Crystals that contain scandium with a chosen minimum direct gap

Using VASP 6.6.1 with PBEsol, the minimum direct gap is calculated for one of 11 crystals that contain scandium after another, until one comes within 0.080 eV of 2.236 eV.

From earlier calculations, the candidates have the following values of mean nearest-neighbour distance.

| candidate | mean nearest-neighbour distance (Å) |
|---|---|
| ScAl2B5N8 (Cm) | 1.65 |
| Sc2InN3 (I4/mmm) | 2.22 |
| ScGa4BN6 (P3m1) | 1.86 |
| Sc2AlInN4 (I4/mmm) | 2.14 |
| ScAl2GaN4 (P4mm) | 2.01 |
| Sc2AlIn3N6 (C2/m) | 2.18 |
| LaSc5GaN7 (Cm) | 2.15 |
| Ba2LiScO4 (P4/mmm) | 2.12 |
| Sc2S3 (C2/m) | 2.54 |
| YScGaN3 (P3m1) | 2.24 |
| YScAl4N6 (Cm) | 1.94 |

For crystals that contain scandium, earlier results point to a simple pattern: the mean nearest-neighbour distance and the minimum direct gap tend to move in opposite directions. A larger mean nearest-neighbour distance mostly means a smaller minimum direct gap, and the choice follows from that. A first calculation for LaSc5GaN7 yields a minimum direct gap of 0.799 eV. Since the result is below the target, a crystal with a smaller mean nearest-neighbour distance comes next. ScAl2B5N8, at 1.65 Å, gives 2.637 eV. A linear estimate from the last two results points to a mean nearest-neighbour distance of about 1.76 Å. ScGa4BN6, at 1.86 Å, is the nearest of those left, and its result is 2.235 eV. So this is the crystal in question, and the search stops after three runs.